Which of 11 crystals that contain platinum has a density of states near the Fermi level of 0.660 states/eV per atom, within 0.020 states/eV per atom? We calculate the density of states near the Fermi level one candidate at a time with r2SCAN in the unnamed code.

The mean atomic mass is known beforehand for every candidate, as the table shows.

| candidate | structure | mean atomic mass (u) |
|---|---|---|
| Al3AgPtRh | P4mm | 81.13 |
| Nb2PtIrMo4 | Pm | 119.61 |
| Hf2CuPt | P4/mmm | 153.90 |
| Al2PtIr | Heusler | 110.32 |
| LiTiPt2 | Heusler | 111.24 |
| PtRhMo2 | P4mm | 122.47 |
| Nb3Pt3Si2GeSn | Pm | 111.15 |
| Cu3Pt | I4/mmm | 96.43 |
| NbPtRh2 | P4/mmm | 123.45 |
| NiPtSi | half-Heusler | 93.95 |
| TiCuPtW | P4mm | 122.58 |

Earlier results for crystals that contain platinum show that those with a higher mean atomic mass mostly have a higher density of states near the Fermi level. We use this to guide the choice.

1. Al3AgPtRh comes first. Its density of states near the Fermi level is 0.341 states/eV per atom.
2. Since the value is too low, we choose Al2PtIr, with a higher mean atomic mass of 110.32 u, and obtain 0.568 states/eV per atom.
3. Fitting a straight line to the last two results places the target at a mean atomic mass of about 122.15 u. PtRhMo2, at 122.47 u, is the closest of those left, and its result is 0.603 states/eV per atom.
4. We need a higher mean atomic mass and take NbPtRh2, with 123.45 u. It returns 0.652 states/eV per atom.

That matches the target 0.660 states/eV per atom within the tolerance, and the search stops at this crystal after four runs.